The question here is which biaxial strain in the (010) plane brings the density of W3MoSi7Ge (Pm) to 9.82 g/cm³, with a tolerance of 0.02 g/cm³. The runs were done with PBEsol in GPAW. We can run the calculations at -3, -2, -1 and 0 %, and at no other settings.

The first run, at 0 %, gives 9.34 g/cm³. The value so far is too low. Since stretching a crystal usually lowers its density, the next run uses -1 %, which gives 9.49 g/cm³. A linear estimate from the last two runs puts the target near -3.2 %. We run at -3 %, the closest setting available, and get 9.82 g/cm³. This result is close enough to 9.82 g/cm³, so we stop here.